The question here is simple: which pressure gives PbTiO3 (P4mm) a minimum direct gap of 1.79 eV, to within 0.04 eV? We answer it step by step with PBEsol calculations in VASP. Each calculation has to use one of the settings listed here: 0, 4, 8 and 16 GPa.

We begin at 0 GPa, which gives 2.19 eV. Our first run sat at one end of the range of settings, and the value it gave was too high. The only way forward is towards the other end, so we try 8 GPa next and obtain 1.65 eV. The results at 0 GPa and 8 GPa lie on either side of the target, so we choose 4 GPa, between them, and get 1.79 eV. This is within the tolerance, so the search ends here.